This search looks for the biaxial strain in the (100) plane that brings the maximum zone-centre phonon frequency without LO shift of Cu3SbS4 (I-42m) to 313.73 cm⁻¹ (tolerance 0.50 cm⁻¹). Calculations use r2SCAN in the unnamed code. The available settings are limited to 0, +0.8, +1.6 and +2.4 %, and the answer must be sought among these.

At 0 % the first run comes out at 316.70 cm⁻¹. Since the first run already used an extreme setting and its value was too high, the search can only move one way. +0.8 % is next and gives 313.56 cm⁻¹. That matches 313.73 cm⁻¹ within the tolerance. Search finished.